## Adjusting biaxial strain in its plane in GeSn3Se7S (single layer) until the electron affinity matches the target

Target for GeSn3Se7S (single layer): an electron affinity of 5.56 eV, within 0.01 eV. I change the biaxial strain in its plane and calculate each setting with PBEsol in VASP 6.6.1. I can only run the calculations at -1, 0, +1 and +2 %.

Starting at -1 %, I get 5.39 eV. My starting point was already at the end of the range, and the result there was too low. That leaves only one direction to go, so the next run was +1 %, which gave 5.51 eV.

The last two runs, joined by a straight line, point to about +1.8 %. The closest I can take is +2 %, which gives 5.56 eV. That matches 5.56 eV within tolerance. Done.